Task: find the share of Rh replaced by Au at which the volume per atom of ScRh (CsCl type) reaches 17.53 Å³, within 0.20 Å³. Calculations with PBEsol in Quantum ESPRESSO answer this. The available settings are 0, 33.3, 66.7 and 100 %, and nothing in between can be run.

Starting at 33.3 % yields 17.11 Å³.
That is too low. One run cannot show which way to go, so a second one follows at 100 %. It gives 18.86 Å³.
Results at 33.3 % and 100 % bracket the target. The next run is at 66.7 %, in between, giving 18.02 Å³.
No setting hits the target. 33.3 % and 66.7 % are neighbours, and 17.53 Å³ lies between their results, but neither result is within the tolerance. Closest is 33.3 %, with 17.11 Å³. A straight line between the two reaches 17.53 Å³ at about 49 %.